### Memo: thickness of a film with (111) faces needed to reach a target mean nearest-neighbour distance for Al2Pt (antifluorite)

This memo reports a search for the thickness of a film with (111) faces at which Al2Pt (antifluorite) has a mean nearest-neighbour distance of 2.508 Å, to within 0.003 Å. All runs use SevenNet-l3i5 in SevenNet 0.13.0. Only the following settings can be checked: 3.4, 6.8, 10.2 and 13.6 Å.

At 13.6 Å, the starting point, the result is 2.531 Å. The first run used the setting at one end of the range, and its value came out too high. Only settings on one side remain, so 10.2 Å is next. It gives 2.519 Å. Since the last step moved toward the target without reaching it, the next run is at 6.8 Å. Result: 2.508 Å. The result meets the target (2.508 Å) within tolerance. Search complete.